Which of 15 crystals that contain nitrogen has a minimum direct gap of 0.8 eV, to within 0.2 eV? Candidates are calculated one after another with LAK in VASP. All structures used here were previously relaxed with PBEsol.

For all candidates, the mean atomic mass is available in advance, as shown below.

| candidate | mean atomic mass (u) |
|---|---|
| Y2ScInN4 (C2/m) | 49.20 |
| MgSiN2 (Pna2_1) | 20.10 |
| Si3N4 (I-43d) | 20.04 |
| ScGaInN3 (P3m1) | 45.25 |
| La2ScAlN4 (R3m) | 50.72 |
| AlBN2 (P3m1) | 16.45 |
| Sc5Al2N7 (C2/m) | 26.91 |
| Sc3BN4 (Pm) | 25.21 |
| Si3Ge3N8 (R-3m) | 29.59 |
| Al4GaN5 (R-3m) | 24.77 |
| Sr2TiI2N2 (I4/mmm) | 72.13 |
| B2PN (R3m) | 16.65 |
| ScBN2 (P3m1) | 20.95 |
| GaInN2 (R-3m) | 53.14 |
| Ga2InBN4 (Cm) | 40.14 |

Previous results for crystals that contain nitrogen suggest that the minimum direct gap is mostly smaller when the mean atomic mass is higher, and the candidates are chosen accordingly.

The initial calculation, for ScGaInN3, returns 2.6 eV.

That is too high, so the next candidate has a higher mean atomic mass: GaInN2, at 53.14 u. It gives 1.7 eV.

Too high, so Sr2TiI2N2 is tried next, with a higher mean atomic mass of 72.13 u. Its result is 0.8 eV.

This is close enough to the target of 0.8 eV, and the search concludes with this crystal after three runs.